Among 15 crystals that contain titanium, one with a volume per atom of 15.639 Å³ within 0.300 Å³ is sought. AM05 calculations in SIESTA, one candidate at a time. Known mean atomic mass of each candidate:

| candidate | structure | mean atomic mass (u) |
|---|---|---|
| TiMo | Cmmm | 72 |
| ZrTiNbN3 | P3m1 | 46 |
| TiNbMo2N4 | Pmmm | 49 |
| TiNb2Al | P4/mmm | 65 |
| TiAlMo2 | P4/mmm | 67 |
| Ti2TaN3 | Immm | 53 |
| PbTiO3 | R3m | 61 |
| KLaTi2O6 | Amm2 | 37 |
| TiTaVN3 | Imm2 | 54 |
| TiSiO4 | Cmmm | 23 |
| Ba2TiNbO6 | Fm-3m | 51 |
| TiAgPtRu | F-43m | 113 |
| TiTa2NbO8 | C2/m | 53 |
| TiZn | R-3m | 57 |
| TiRuSb | half-Heusler | 90 |

For crystals that contain titanium, earlier results link a higher mean atomic mass mostly to a larger volume per atom. The choice of candidates follows this. Candidate 1 is TiTa2NbO8, with a volume per atom of 11.399 Å³. Since the result falls short, the next pick has a higher mean atomic mass: TiRuSb at 90 u, yielding 19.052 Å³. By a straight line through the last two results, the target lies near a mean atomic mass of 73 u. TiMo, at 72 u, comes nearest and gives 15.485 Å³. Close enough to 15.639 Å³, so this is the crystal sought.